The question is which share of Se replaced by Te brings the lattice parameter c of Bi2Sb2Se3S3 (R3m) to 18.6975 Å, within 0.0300 Å. Runs with PBE+D3(BJ) in VASP 6.6.1 are used to find it. The calculations are available only at the following settings: 0, 16.7, 50, 83.3 and 100 %.

At 100 %, the result is 19.2386 Å. The first run was made at an extreme setting. Its result was too high. This left only the settings on one side as candidates. The next choice was 83.3 %, which gave 19.1990 Å. The change was in the right direction but insufficient. The search continues at 50 %, which yields 19.1256 Å. The result moved toward the target without reaching it. A run further along, at 16.7 %, gives 18.8177 Å. Drawing a straight line through the last two points places the target near 4 %. At 0 %, the nearest setting, the result is 18.7086 Å. The target was 18.6975 Å, and this result lies within the tolerance. The search therefore ends.